Runs with HSE06@PBE in GPAW determine at which share of Ag replaced by Li the band gap of MgAg2C2O6 (R-3) equals 4.38 eV, within 0.20 eV. A relaxation with PBEsol precedes these calculations and supplies the crystal structures. Only the settings 0, 25, 50, 75 and 100 % are available for runs.

The search begins at 75 %, with a result of 5.02 eV.
To find the direction after a result above the target, we run at 50 % and obtain 4.35 eV.
This lies within the tolerance of the target, so the search ends here.
To reach exactly 4.38 eV, interpolation between the runs suggests a setting of about 51.1 %.